## Adjusting the strain along [001] under uniaxial stress to set the elastic constant C11 of PbTiO3 (P4mm)

At which strain along [001] under uniaxial stress does the elastic constant C11 of PbTiO3 (P4mm) reach 253.3 GPa, within 0.6 GPa? We answer this with a series of PBEsol calculations in Quantum ESPRESSO. Only the settings -1.5, -0.75, 0, +0.75 and +1.5 % were available for the calculations, and any answer must be drawn from them.

Starting at +1.5 %, the calculation returns 245.8 GPa. With the first run at a limit of the range and its value too low, the search could move in one direction only. It turned next to 0 %, and the result was 252.9 GPa. This meets the target of 253.3 GPa within the tolerance, and the search stops.